At which biaxial strain in the (001) plane does the mean nearest-neighbour distance of HfCo2Si2 (I4/mmm) reach 2.332 Å, within 0.002 Å? Calculations with PBE in GPAW can answer this. Runs were possible at a fixed set of settings only. These were -4.5, -3, -1.5 and 0 %.

At 0 %, the calculation gives 2.373 Å.
It is known that stretching a crystal usually moves its atoms apart. With the value too high, the search turns to -3 %. The result there is 2.344 Å.
Fitting a straight line to the last two runs gives about -4.2 %. So the next run is at -4.5 %. It gives 2.331 Å.
The target is reached, and the search ends after three runs.